Adjusting the strain along [100] under uniaxial stress until SrMg2N2 (P4mm) has the required mean nearest-neighbour distance

The question is which strain along [100] under uniaxial stress gives SrMg2N2 (P4mm) a mean nearest-neighbour distance of 2.1783 Å, to within 0.0007 Å. I answered it with SevenNet-l3i5 calculations in SevenNet 0.13.0. Runs are only available at -1.5, -1, -0.5 and 0 %.

At -1 % the result is 2.1765 Å. Stretching a crystal usually moves its atoms apart. With the current value too low, that points to 0 %, and the run there gives 2.1837 Å.

Since the target falls between -1 % and 0 %, I tried -0.5 % in between and got 2.1800 Å. Neither -1 % nor -0.5 % gets within the tolerance of the target, although 2.1783 Å lies between their results and no setting exists between them. -0.5 % is closest with 2.1800 Å, and interpolating between the two gives about -0.74 %.

For reference, here are all the runs in the order they were made.

```
strain (%)  mean nearest-neighbour distance (Å)
-1                                       2.1765
0                                        2.1837
-0.5                                     2.1800
```